Calculations with SevenNet-0 in SevenNet were used to locate the biaxial strain in the (0001) plane at which the density of AlInAs2 (R3m) came to 4.67 g/cm³, within 0.01 g/cm³. Only the settings -1.6, -0.8, 0, +0.8 and +1.6 % were available for the calculations.

A first calculation was performed at +0.8 % and yielded 4.53 g/cm³.

The next step followed from the fact that stretching a crystal usually lowers its density. Given that the value so far was too low, −0.8 % was evaluated and produced 4.62 g/cm³.

A linear estimate from the last two runs placed the target near −1.69 %. The run at −1.6 %, the closest available setting, yielded 4.67 g/cm³.

This value fell within the tolerance, so the search was concluded after three runs.